I wanted the pressure at which ZrNb5N6 (R32) has a density of 8.477 g/cm³, to within 0.007 g/cm³. To find it, I ran PBEsol in Quantum ESPRESSO. Runs are possible at 0, 1.5, 3 and 6 GPa and at no other settings.

I began with 0 GPa and got 8.333 g/cm³. The result so far is too low. Since pressure raises the density, I moved to 1.5 GPa, which gives 8.371 g/cm³.

The linear estimate from the last two points is about 5.7 GPa. I ran the closest available setting, 6 GPa, and got 8.482 g/cm³. That is within the tolerance, so the search ends here.